### Identifying, among crystals that contain gallium, a crystal with a given shear modulus

To find which of 14 crystals that contain gallium reaches a shear modulus of 112 GPa to within 2 GPa, candidates were calculated in turn using PET-OMAD-S as implemented in UPET.

Earlier calculations give the mean nearest-neighbour distance for each candidate, as shown below.

```
candidate            mean nearest-neighbour distance (Å)
GaCuSeS (P-4)                                       2.31
NaGaSi (P4/nmm)                                     2.75
Al6GaBSb8 (P-42m)                                   2.55
GaAl3N4 (P-4m2)                                     1.90
TaGaNi2 (Heusler)                                   2.56
GaAlSb2 (F-43m)                                     2.65
AlGa2In3As6 (P31m)                                  2.50
Ga3InAsP3 (P3m1)                                    2.39
Sc2GaIn2N5 (R-3m)                                   2.23
Ga3InSbP3 (Pmm2)                                    2.42
Sc3Ta3Ga2N2 (Amm2)                                  2.28
Ga3B3Sb4As2 (Cm)                                    2.28
Ga6Sb5As (Cm)                                       2.58
Al2Ga2InAs5 (I-4m2)                                 2.48
```

Earlier results for crystals that contain gallium show that those with a larger mean nearest-neighbour distance mostly have a lower shear modulus, and this trend guided the choice.

The search begins with Al6GaBSb8, which gives 29 GPa. Too low a value calls for a smaller mean nearest-neighbour distance, so GaAl3N4, with 1.90 Å, follows and gives 111 GPa. Its result meets the target of 112 GPa within the tolerance, which identifies it as the crystal sought.